For Si3N4 (P6_3/m), we want to find the biaxial strain in the (10-10) plane at which the density comes to 3.09 g/cm³, within 0.01 g/cm³. We answer this with calculations using RPBE in SIESTA. Before we look for an answer, keep in mind that calculations can only be run at a fixed set of settings, namely -2.4, -1.6, -0.8 and 0 %.

Our first calculation is at −1.6 %, and the result is 3.15 g/cm³. Let us use what we know from physics. The current value is too high, and stretching a crystal usually lowers its density. That points us toward −0.8 %, and the calculation gives 3.12 g/cm³. A linear estimate from the last two runs puts the target at about 0.00 %. The nearest setting we can use is 0 %, which gives 3.08 g/cm³. This is close enough to the target of 3.09 g/cm³, so the search ends after three runs.